Finding the strain along [100] under uniaxial stress that gives W4Se7S (Cm) a target volume per atom

For W4Se7S (Cm), the strain along [100] under uniaxial stress is changed until the volume per atom comes to 20.041 Å³, within 0.040 Å³. Method: PBE+D3(BJ). Program: VASP 6.6.1. Runs are available only at -1.5, 0, +1.5 and +3 %.

Starting at 0 % gives 19.569 Å³. So far the value is too low. The search moves to +3 % because stretching a crystal usually gives it more volume. Result: 20.058 Å³. This meets the target of 20.041 Å³. No further runs.